In this example, the biaxial strain in the (010) plane is sought at which the minimum direct gap of H4C9N2O (C2/m) reaches 1.36 eV, within 0.01 eV. The question is answered by calculations with LDA in Quantum ESPRESSO. For the relaxation of the crystal structures, which was done before these calculations, HSE06+D3 had been used. Calculations can be run only at the following settings: -2, -1, 0, +1 and +2 %.

At 0 %, the first run gives 1.32 eV.

The result is too low, but with only one run it is not known which way the setting should be changed. A second run is therefore made at +2 %, and 1.39 eV is obtained.

By a linear estimate through the last two points, about +1.1 % would be needed. The run is therefore made at +1 %, the nearest available setting, and gives 1.36 eV.

The difference from the target, 1.36 eV, is now within the tolerance, so the search can be ended.